# What share of Hf replaced by Sc gives HfN (rock salt) the wanted density

For HfN (rock salt) I look for the share of Hf replaced by Sc that brings the density to 12.01 g/cm³, give or take 0.50 g/cm³, using PBEsol in VASP. Runs are possible at 0, 25, 50, 75 and 100 % only, so I have to work with those points.

The first setting I try is 50 %. Result: 9.33 g/cm³.

Too low. With a single run I cannot tell the direction, so I make a second run at 100 %, which gives 4.38 g/cm³.

Drawing a straight line through the last two results, I expect the target near 23 %. I run the closest setting, 25 %, and get 11.75 g/cm³.

The result matches the target of 12.01 g/cm³ closely enough, so I end the search.